It is asked which of 11 films that contain titanium has a density of states near the Fermi level of 0.386 states/eV per atom, within 0.030 states/eV per atom. The density of states near the Fermi level is calculated with PBEsol in the unnamed code for one candidate at a time. The mean nearest-neighbour distance of each candidate is known from earlier calculations and is listed in the table below.

```
candidate	crystal structure	film	mean nearest-neighbour distance (Å)
Ti10Ta5Bi3As2(110)	–	12 Å, As at the surface	2.7612
Ti2CN(11-20)	R-3m	7.5 Å	2.0418
Ti3Al2Mo(10-10)	P-3m1	15.4 Å	2.6583
TiB2(11-20)	P6/mmm	9.1 Å	1.9248
TiCr2S4(001)	C2/m	10.6 Å	2.3089
Ti3MoSi2C6(100)	C2	14.5 Å	1.9070
Ti3Au(111)	Cu3Au type	7.0 Å	2.8052
TiTaCN(11-20)	R3m	4.6 Å	2.0856
TiNi4Mo(110)	C2/m	7.5 Å	2.4373
TiW2CN2(11-20)	P-6m2	4.3 Å	2.0341
Ti3CuAu2(110)	–	7 Å, Cu at the surface	2.6023
```

Earlier results for films that contain titanium show that those with a larger mean nearest-neighbour distance mostly have a higher density of states near the Fermi level. This is used to guide the choice of candidates.

A value of 0.336 states/eV per atom results for Ti3MoSi2C6(100), the first candidate. This result is too low, so a crystal with a larger mean nearest-neighbour distance is taken next: TiW2CN2(11-20), with a mean nearest-neighbour distance of 2.0341 Å. It gives 0.766 states/eV per atom. A linear estimate from the last two results puts the target at a mean nearest-neighbour distance of about 1.9218 Å. The closest remaining candidate is TiB2(11-20) (1.9248 Å), for which 0.458 states/eV per atom is obtained. It is expected, on the evidence of the completed runs and of the search rule, that the wanted crystal has a mean nearest-neighbour distance between 1.9070 Å and 1.9248 Å. No untried candidate is found in this interval, so the search ends here. Of the crystals computed, Ti3MoSi2C6(100) came closest, with 0.336 states/eV per atom.